At which biaxial strain in the (001) plane does the effective hole mass of ScInN2 (P-4m2) reach 1.050 mₑ, within 0.005 mₑ? We answer this with optB88-vdW calculations in CP2K. The crystal structures had been relaxed with PBEsol before these calculations. The settings available for the runs are -1, -0.5, 0, +0.5 and +1 %, and no others.

At 0 %, the first result is 1.097 mₑ.
Too high so far. To learn which way to move, we add a run at -1 %, which gives 1.053 mₑ.
This is within the tolerance, so the search ends here.